The question is at which biaxial strain in the (001) plane the strain normal to the plane of GaAlSb2 (C2/m) equals -1.2 %, to within 0.2 %. It is answered by PET-OMAD-S calculations carried out in UPET 0.3.1. Runs are available only at the following settings: -2, -1, +1 and +2 %.

First run: setting -2 %, result 2.6 %. The current result is too high. It is known that a crystal that is stretched in a plane usually gets thinner across it. Accordingly, +1 % is chosen next. Result: -1.1 %. The tolerance is met. No further runs are made.